Question: which of 14 films with (0001) faces has a surface energy of 2.774 J/m², within 0.070 J/m²? The surface energy is calculated for one candidate at a time with rigid-ion Morse in LAMMPS. Below are the candidates with their mean nearest-neighbour distance, obtained in earlier calculations.

```
candidate,crystal structure,film,mean nearest-neighbour distance (Å)
TiZnO3(0001),R-3,9.2 Å,1.93
Li2MnO2(0001),P-3m1,15.7 Å,2.03
MgO(0001),P6_3/mmc,6.3 Å,2.02
Gd2O3(0001),P-3m1,17.9 Å,2.31
Sc2O3(0001),R-3c,4.7 Å,1.99
Al2O3(0001),R-3c,8.8 Å,1.75
CaSnO3(0001),R-3,20.3 Å,2.08
MgTiO3(0001),R-3,14.0 Å,1.87
Ti3Zn2O8(0001),R-3m,4.7 Å,1.95
TiCoO3(0001),R-3,14.0 Å,1.93
MgSiO3(0001),R-3,4.6 Å,1.84
TiNiO3(0001),R-3,4.6 Å,1.78
MgSnO3(0001),R-3,9.5 Å,2.00
ZnSnO3(0001),R-3,19.1 Å,2.00
```

As earlier results for films with (0001) faces show, a larger mean nearest-neighbour distance usually means a lower surface energy. Candidates are chosen with this in mind. Starting with TiZnO3(0001) gives a surface energy of 0.981 J/m². Next, Al2O3(0001), picked for its smaller mean nearest-neighbour distance of 1.75 Å because the last value was too low. It returns 2.742 J/m². The crystal meets the requirement, so no further candidates are checked. Total: two runs.